Searching among crystals of space group P3m1 for a target mean nearest-neighbour distance

We search 15 crystals of space group P3m1 for one with a mean nearest-neighbour distance of 2.431 Å to within 0.030 Å. Candidates are calculated one after another using PET-OMat-S in UPET 0.3.1. As a guide, the known values of the mean atomic mass are listed below for each candidate.

```
candidate   mean atomic mass (u)
Ga3InAs2P2                    67
TiV2MoN4                      38
SiGe7                         67
ZnCuSeS                       60
Al2Ga3BN6                     30
In4As3P                       89
AlGaInAs3                     73
AuPdSn2                      135
Cd2PbTe3                     136
AlGa2N3                       35
TaSi2SnC2                     63
Al2GaAs3                      58
AlNi2Cu                       52
TiTaMoC3                      60
SiGe4Pb3                     118
```

Among crystals of space group P3m1, a higher mean atomic mass has mostly gone together with a larger mean nearest-neighbour distance in earlier results, and the choice of candidates is guided by this.

For AlGaInAs3, the first candidate, the mean nearest-neighbour distance comes out as 2.529 Å.

The result lies above the target. Moving to a lower mean atomic mass, we calculate TaSi2SnC2 (mean atomic mass 63 u) and find 2.072 Å.

With the result below the target, we continue with Ga3InAs2P2, whose mean atomic mass is higher at 67 u. It gives 2.451 Å.

The result for Ga3InAs2P2, 2.451 Å, is within the tolerance, which completes the search after three runs.